Which strain along [010] under uniaxial stress brings the mean nearest-neighbour distance of Mg3ZnCd2Se3S3 (Cm) to 2.4848 Å, within 0.0006 Å? Calculations with PBE, done in GPAW, settle this. Runs are possible only at -3, -1.5, 0, +1.5 and +3 %.

The first run, at −1.5 %, gives 2.4765 Å. The value so far is too low. Since stretching a crystal usually moves its atoms apart, the next setting is 0 %. It gives 2.4805 Å. A straight line through the last two runs reaches the target at about +1.6 %. The nearest available setting is +1.5 %. It gives 2.4831 Å. From the last two runs, a straight line puts the target at about +2.5 %. At +3 %, the closest setting, the run gives 2.4847 Å. This lies within the tolerance. The search is complete after four runs.